Searching crystals that contain chlorine for one with the wanted band gap

Among 14 crystals that contain chlorine, the aim was to find one whose band gap is 5.102 eV, give or take 0.200 eV. Each candidate was calculated in turn with PBE+D3, using VASP. The structures had already been relaxed with PBEsol before any of these calculations.

The table below lists each candidate together with its mean atomic mass, known beforehand.

```
candidate    structure  mean atomic mass (u)
Sr3PCl3          Pm-3m                  57.2
K5Br2Cl3          R-3m                  46.2
K4NaCl5           I4/m                  35.7
KZn2BCl2O3         R32                  33.3
Sr3AsCl3         Pm-3m                  63.4
Rb4HCl3         P4/mmm                  56.2
Cs2PbCl6         Fm-3m                  76.2
Sr3NCl3          Pm-3m                  54.7
Sr3SbCl3         Pm-3m                  70.1
Cs4SnPbCl12     P4/mmm                  71.3
K2Na3Cl5        I4/mmm                  32.4
SrClF         P6_3/mmc                  47.4
Zn2NCl          Pna2_1                  45.1
Cs2SnCl6         Fm-3m                  66.4
```

Past results for crystals that contain chlorine show the mean atomic mass and band gap moving in opposite directions for the most part, with a higher mean atomic mass generally meaning a smaller band gap. That shaped the order of the search.

I started with Rb4HCl3, which came out at 3.282 eV.

Being below the target, this pointed towards a lower mean atomic mass, so I took K4NaCl5 next, with a mean atomic mass of 35.7 u, and got 5.208 eV.

So this is the crystal in question, and the search ended after two runs.